## Finding the strain along [11-20] under uniaxial stress that gives Si2Ge5C (P3m1) a target transverse strain

For Si2Ge5C (P3m1), find the strain along [11-20] under uniaxial stress that gives a transverse strain of 0.783 %, to within 0.080 %. You compute each setting with MACE-MPA-0 in MACE. You can run the calculation only at -3, -1.5, +1.5 and +3 %.

At -1.5 %, the first calculation yields 0.409 %.

So far the result is too low. We know that a crystal that is stretched in one direction usually shrinks across it. This tells us which side to search, and the next run uses -3 %, which gives 0.831 %.

With this result the search is complete.

Between the runs, the value would hit exactly 0.783 % near -2.83 %.